At which biaxial strain in the (0001) plane does the density of KNbO3 (R3m) come to 4.36 g/cm³, within 0.01 g/cm³? Calculations with SevenNet-0+D3(BJ), run in SevenNet, are used to find out. Runs can be carried out at -2, -1, 0, +1 and +2 %, and nowhere in between.

Starting at 0 %, the result is 4.48 g/cm³.

At this stage the result is too high. It is known that stretching a crystal usually lowers its density, so the search moved to +2 %, which gave 4.36 g/cm³.

As this is within the tolerance around the target, the search ends.